Among 11 crystals that contain tantalum I want to find one with a mean nearest-neighbour distance of 2.01 Å, within 0.03 Å. The mean nearest-neighbour distance is computed with r2SCAN in VASP for one candidate after another. For every candidate the mean atomic mass is known in advance, as the following table shows.

```
candidate,structure,mean atomic mass (u)
Ta2Nb3VN6,P3,64.63
TaVO4,Cmmm,49.31
Ta4RuOs3,C2,174.44
TaMoN2,P-6m2,76.23
LaScTaNbO8,P2,48.81
TaGaC2,P6_3mc,68.67
Ta2SiGe,Immm,115.65
TaCo2Ru,P4/mmm,99.97
LaMg2TaO6,P4/mmm,46.45
Ta3W2C5,I4/mmm,97.06
Hf6TaNbC8,C2/m,90.06
```

Within crystals that contain tantalum, earlier results point to a trend: the mean atomic mass and the mean nearest-neighbour distance mostly increase together. I choose the next candidate with this in mind. The first candidate is TaMoN2. It gives 2.21 Å. Too high, then. I move to LaScTaNbO8, whose mean atomic mass is lower at 48.81 u, and get 1.97 Å. A straight line through the last two results puts the target at a mean atomic mass of about 53.38 u. Of the crystals left, TaVO4 comes nearest, at 49.31 u, and it gives 1.99 Å. The result lies within the tolerance of the target, which makes this the crystal I wanted.